Target: a mean nearest-neighbour distance of 2.749 Å (tolerance 0.006 Å) for TbYAl4 (P6/mmm), to be reached by adjusting the biaxial strain in the (11-20) plane. Method MACE-MPA-0, code MACE. Runs are possible at -2.4, -1.2, 0 and +1.2 % only.

The search begins at 0 %, which gives 2.797 Å. Because stretching a crystal usually moves its atoms apart, a value that is too high calls for a move toward -2.4 %. That run gives 2.737 Å. The target lies between the results at -2.4 % and 0 %, so the next run is at -1.2 %. It gives 2.768 Å. Result: no setting within tolerance. Best available is -2.4 % at 2.737 Å. The target of 2.749 Å falls between -2.4 % and -1.2 %, and a linear fit between them gives about -1.9 %.